The question is which biaxial strain in the (0001) plane brings the minimum direct gap of AlGaIn2N4 (P3m1) to 0.42 eV within 0.01 eV. It is answered by runs with PBEsol in Quantum ESPRESSO 7.5. Results can be obtained at -1.6, -0.8, 0, +0.8 and +1.6 % only.

The first run, at 0 %, gives 0.45 eV.

The result lies above the target. The direction is not yet known from a single run. A second run at −0.8 % gives 0.42 eV. This matches the target of 0.42 eV within the tolerance. The search stops here.